**Screening point defects in crystals that contain selenium for a given maximum gap near the Fermi level**

This search runs through 11 point defects in crystals that contain selenium one at a time, calculating the maximum gap near the Fermi level with PBEsol+D3 in SIESTA, until one gives 1.5 eV within 0.1 eV. Each candidate has a distance to the site's neighbours from earlier calculations. These are listed below.

| candidate | crystal structure | defect | mean distance to neighbours (Å) |
|---|---|---|---|
| Zn2Hg2SeS3 | P3m1 | Sb-doped, cell of 32 atoms | 2.562 |
| Zn3Cd5Se4S4 | Cm | 10% Ga | 2.402 |
| Bi2SeO2 | I4/mmm | 10% Ga | 1.929 |
| Cd2TeSe | R3m | Zn-doped, cell of 28 atoms | 2.571 |
| Bi2Sb2Te2SeS3 | – | 12.5% Si, sheet | 2.232 |
| MgCdSeS | R3m | 14.3% Br | 2.781 |
| MgCdSe2 | P6_3mc | 6.25% Br | 2.804 |
| GaIn3Se4 | – | 8.33% Sn, sheet | 2.733 |
| ZnCd3Se2S2 | R3m | 12.5% Cl | 2.672 |
| Mg3Se2S | P-3m1 | 8.33% Al | 2.665 |
| GaIn3Se2S2 | Pm | 25% Br | 2.851 |

Earlier results for point defects in crystals that contain selenium show that those with a larger distance to the site's neighbours mostly have a larger maximum gap near the Fermi level. This guides the choice of candidates.

The search starts with Bi2Sb2Te2SeS3 with 12.5% Si, which gives 0.5 eV.

The result falls short of the target. Next comes MgCdSeS with 14.3% Br, whose distance to the site's neighbours is larger at 2.781 Å. Result: 1.7 eV.

The last two results define a straight line that reaches the target at a distance to the site's neighbours of about 2.690 Å. The next candidate, ZnCd3Se2S2 with 12.5% Cl (2.672 Å), gives 0.8 eV.

By a linear estimate, the target corresponds to a distance to the site's neighbours of about 2.757 Å. Among the remaining crystals, GaIn3Se4 with 8.33% Sn at 2.733 Å is closest. It gives 1.5 eV.

With this result inside the tolerance, the crystal is identified and the search is complete after four runs.